At what biaxial strain in the (0001) plane does Pt2TeSe3 (P3m1) have a mean nearest-neighbour distance of 2.6088 Å, within 0.0005 Å? vdW-DF-C09 runs in SIESTA 5.4.2 are used to find out. At -2.4, -1.6, -0.8 and 0 % a run is possible, and at no other setting.

Run one: 0 %, giving 2.6193 Å.

So far the result is too high, and stretching a crystal usually moves its atoms apart. That points to -0.8 %, which gives 2.6155 Å.

Drawing a straight line through the last two results puts the target at about -2.21 %. The run at -2.4 %, the nearest setting, gives 2.6085 Å.

Close enough to 2.6088 Å. The search stops after three runs.